**Biaxial strain in the (0001) plane needed for a chosen minimum direct gap in AlGaF6 (R-3)**

At what biaxial strain in the (0001) plane does the minimum direct gap of AlGaF6 (R-3) reach 5.99 eV, within 0.01 eV? Calculations with revTPSS in VASP were used to find out. Structures were relaxed with PBE first, and the properties were then calculated on those fixed structures with a different method. Bear in mind that we can only look at 0, +0.75, +1.5 and +2.25 %, since those are the settings for which runs can be done here.

At 0 %, the starting point, the result is 6.03 eV. The first run sat at one end of the available settings and its value came out too high. That leaves only the settings on one side, so the next run uses +1.5 %, which gives 5.93 eV.

From the last two runs, a linear estimate places the target at about +0.60 %. At +0.75 %, the closest available setting, the result is 5.99 eV. This is within the tolerance of the target, so the search stops here after three runs.